The task was to find the biaxial strain in the (001) plane that brought the minimum direct gap of GeSnO4 (Cmmm) to 1.01 eV, within 0.01 eV. Calculations were done with PBEsol in GPAW 26.7.0. Only the settings -0.75, 0, +0.75 and +1.5 % were accessible to the calculations.

We started at 0 %, which gave 0.93 eV. The result fell short of the target. To find the direction, a second run followed at -0.75 %, which gave 1.01 eV. The value was within the tolerance, which ended the search.